The lattice parameter b of BaZrS3 (Pnma) is to be brought to 9.900 Å, within 0.003 Å, by choosing the share of Zr replaced by Hf. PET-OMAD-S calculations in UPET are used. The possible settings are 0, 25, 50, 75 and 100 %. Values between them were not calculated.

The search starts at 100 %. This gives 9.858 Å. A result that is too low at an extreme setting leaves settings on one side only. The search therefore continued with 75 %. This run gave 9.873 Å. A linear estimate from the last two runs puts the target near 30 %. The closest setting is 25 %, which gives 9.901 Å. The value is within the tolerance of the target, so the search stopped.